Search over share of Rh replaced by Ru for a target volume per atom of Rh (fcc)

It is to be determined at which share of Rh replaced by Ru the volume per atom of Rh (fcc) is 13.640 Å³, with a tolerance of 0.006 Å³. r2SCAN calculations in VASP 6.6.1 are used for this. For this question, results can be obtained at 0, 25, 50 and 75 % only.

A first run was made at 50 %, giving 13.654 Å³. A second run at 25 % was needed, because the value was too high and one run alone gives no direction. It yielded 13.708 Å³.

The next run was made on the other side, at 75 %, because the last step had gone the wrong way. It gave 13.623 Å³. The target of 13.640 Å³ lies between the results for 50 % and 75 %, which are neighbouring settings, but neither result is within the tolerance. The closest result, 13.654 Å³, is obtained with 50 %. A straight line between the two results reaches the target at about 61 %.

All completed runs are given in the following table, listed in the order in which they were made.

| share replaced (%) | volume per atom (Å³) |
|---|---|
| 50 | 13.654 |
| 25 | 13.708 |
| 75 | 13.623 |